Screening films that contain silicon for a target ionisation energy

The question is which of 10 films that contain silicon reaches an ionisation energy of 6.979 eV, with a tolerance of 0.090 eV. Candidates are calculated individually with PBE in SIESTA. The calculations use geometries relaxed earlier with PBEsol.

Earlier calculations give the band gap for every candidate, as shown in the following table.

```
candidate       crystal structure             film  band gap (eV)
Si2Sn(11-20)                 P3m1  6.2 Å, H-capped           1.51
Mg2SiSnN4(100)                I-4            9.4 Å           0.16
TiSiC2(11-20)                 R3m            6.3 Å           0.75
ZnSiN2(11-20)                 R3m            7.7 Å           1.27
Ga2SiGeO7(010)                 Cm            4.1 Å           1.80
Si2P2S(010)                Cmc2_1           12.5 Å           1.24
Si3Ge(11-20)                  R3m  3.9 Å, H-capped           2.17
Al2SiGeO7(010)                 Cm           11.8 Å           2.82
SiGeO4(110)                I4_1md            8.6 Å           2.83
ZnSiAs2(110)                I-42d            7.9 Å           0.63
```

In earlier results for films that contain silicon, the band gap and the ionisation energy mostly rise together: a larger band gap comes with a higher ionisation energy. This is used to select candidates.

Si3Ge(11-20) is calculated first and gives 5.043 eV. To bring the value up, SiGeO4(110) is calculated next, with a larger band gap of 2.83 eV. It yields 8.353 eV. Joining the two most recent results by a straight line indicates a band gap of about 2.56 eV. Among those left, Al2SiGeO7(010) (2.82 eV) lies nearest and gives 7.016 eV. With this result the target of 6.979 eV is met, and the search stops after three runs.